# A search of crystals that contain germanium for a chosen density

The aim is to identify, among 16 crystals that contain germanium, a crystal with a density of 3.47 g/cm³ within 0.20 g/cm³, calculating the density of one candidate after another with PET-OMAD-S in UPET 0.3.1.

The following table lists the candidates with the mean atomic mass of each, taken as known.

| candidate | structure | mean atomic mass (u) |
|---|---|---|
| Si2Ge4SnPb | I-4 | 84.07 |
| GeO2 | P6_422 | 34.88 |
| Li4Cd2GeSnS8 | Pm | 43.77 |
| Hf2Si3GeN8 | Pm | 44.71 |
| Zr4Ag4Si5Ge3 | I-42m | 72.17 |
| WGeO4 | Pnna | 53.41 |
| W2MoSi4Ge2 | C2 | 80.14 |
| Ti3AlGe | Pm-3m | 48.64 |
| BaGe2Pb | C2/m | 122.45 |
| GeSn2N4 | P2_1/m | 52.30 |
| SiGe3 | P-6m2 | 61.49 |
| MgGeBi2 | I-42d | 128.72 |
| Ge7Sn5 | P3 | 91.83 |
| Si4GeSn | P3m1 | 50.61 |
| TiMoSiGe | P3m1 | 61.13 |
| Hf3Ge3N8 | R-3m | 61.82 |

Within crystals that contain germanium, previous results suggest that a higher mean atomic mass usually comes with a higher density, so the mean atomic mass serves as a guide.

First to be calculated is Si4GeSn, which comes out at 3.72 g/cm³. The value is too high, which points to a lower mean atomic mass. The next choice, Ti3AlGe at 48.64 u, yields 4.06 g/cm³. For Ti3AlGe the result departed from the target against expectation, showing that the mean atomic mass is only part of the picture. The search carries on from here. To bring the result down, a crystal with a lower mean atomic mass is needed, and Li4Cd2GeSnS8, with a mean atomic mass of 43.77 u, gives 3.36 g/cm³. The search ends with Li4Cd2GeSnS8, whose result of 3.36 g/cm³ is within the tolerance. It took three runs.